To determine at which thickness of a film with (001) faces the electron affinity of BaSe (rock salt) comes to 1.70 eV (within 0.01 eV), we performed a series of PBEsol calculations with SIESTA 5.4.2. Runs can be carried out only at 6.6, 9.8, 13.1 and 16.4 Å, with no intermediate settings.

At 6.6 Å, the initial run returns 1.52 eV. With the first run placed at one end of the range of settings and its result too low, all remaining candidates lie on a single side. Among them, 9.8 Å comes next, and it gives 1.70 eV. This value is within the tolerance, so the search ends after two runs.